## Finding the biaxial strain in the (0001) plane at which ZnCoSO (P3m1) has the desired volume per atom

Calculations with PBEsol, run in VASP, are used to find the biaxial strain in the (0001) plane that gives ZnCoSO (P3m1) a volume per atom of 14.84 Å³ within 0.04 Å³. Only the settings -2.4, -1.2, 0, +1.2 and +2.4 % are available for runs.

A first run is made at 0 %. It gives 14.61 Å³.

It is known that stretching a crystal usually gives it more volume. With the current value too low, this points to +1.2 % as the next setting, which gives 14.83 Å³.

The target is 14.84 Å³, and this result falls within the tolerance. The search ends after two runs.